### Selection of crystals of three elements by effective electron mass

The task is to identify which of 9 crystals of three elements has an effective electron mass of 0.17 mₑ, within 0.01 mₑ. The effective electron mass is calculated for one candidate at a time with PBEsol in FLEUR. Prior to these calculations, all structures were relaxed with PBE. The table below lists the minimum direct gap of each candidate, as known from earlier calculations.

| candidate | structure | minimum direct gap (eV) |
|---|---|---|
| SrHfO3 | cubic perovskite | 3.9 |
| SrPbF4 | R-3m | 4.9 |
| SrMg2As2 | P-3m1 | 1.4 |
| HfSnO4 | Cmmm | 2.1 |
| MgHgS2 | P3m1 | 0.7 |
| Mg4CdO5 | Immm | 2.6 |
| Na3LiBr4 | P-43m | 4.1 |
| SrBrF | P4/nmm | 4.8 |
| LiInO2 | R-3m | 2.3 |

For crystals of three elements, earlier results indicate that the effective electron mass is mostly larger where the minimum direct gap is larger. This trend is used to select the next candidate.

A first calculation, for SrHfO3, gives 0.47 mₑ. To lower the result, the next crystal has a smaller minimum direct gap: MgHgS2, at 0.7 eV. Its calculation gives 0.11 mₑ. Using a linear estimate from the last two results, the target corresponds to a minimum direct gap of about 1.2 eV. SrMg2As2 is closest with 1.4 eV, and its calculation yields 0.36 mₑ. The search is closed without a match. Based on the results obtained and the rule used to guide the search, the desired crystal should have a minimum direct gap between 0.7 eV and 1.4 eV, but none of the remaining candidates falls in that range. The closest result was that of MgHgS2, at 0.11 mₑ.